**Finding the biaxial strain in the (010) plane that gives Ag2PdO2 (Immm) a set maximum zone-centre phonon frequency without LO shift**

Which biaxial strain in the (010) plane gives Ag2PdO2 (Immm) a maximum zone-centre phonon frequency without LO shift of 486.4 cm⁻¹, within 2.0 cm⁻¹? Each run is an r2SCAN calculation in VASP. Runs are limited to -2, -1, 0, +1 and +2 %.

First run at 0 %: 474.2 cm⁻¹. This is too low, but one point gives no direction. Trying -2 %, which gives 490.1 cm⁻¹. Bracketed by -2 % and 0 %. Next run at -1 %, between them, gives 480.3 cm⁻¹. The search ends without a match. -2 % and -1 % are neighbours among the available settings, and their results bracket 486.4 cm⁻¹ without either falling within the tolerance. Closest is -2 %, with 490.1 cm⁻¹. Linear interpolation puts the target at about -1.6 %.